# Matching a desired density within crystals that contain bromine

Using Quantum ESPRESSO at the PBEsol level, we calculate the density of 12 crystals that contain bromine one at a time until a value of 2.91 g/cm³, within 0.10 g/cm³, is found. Each candidate is listed below together with its mean atomic mass, which is known beforehand.

| candidate | structure | mean atomic mass (u) |
|---|---|---|
| BaSrBrN | P2/m | 79.72 |
| CsNaPb2Br6 | P4/mmm | 104.97 |
| CsCdI2Br | Pmmm | 115.80 |
| KAg3Br4 | Pm-3m | 85.29 |
| Sr2CaAsBr3 | P4/mmm | 75.71 |
| Zn2BrCl3 | P-6m2 | 52.84 |
| Mg2SbBr | P-6m2 | 62.57 |
| K4Br2O | I4/mmm | 47.46 |
| LiBr | wurtzite | 43.42 |
| K2TaBr6 | Fm-3m | 82.06 |
| TlBr | CsCl type | 142.14 |
| Ca3AsBr3 | Pm-3m | 62.12 |

Among crystals that contain bromine, previous calculations show that a higher mean atomic mass generally accompanies a higher density. The selection is informed by this correlation.

The search starts with Ca3AsBr3, yielding 3.60 g/cm³. With the value too high, a lower mean atomic mass is sought, and LiBr (43.42 u) is selected. It returns 2.95 g/cm³. As this matches the target within the tolerance, the crystal sought has been found and the search terminates.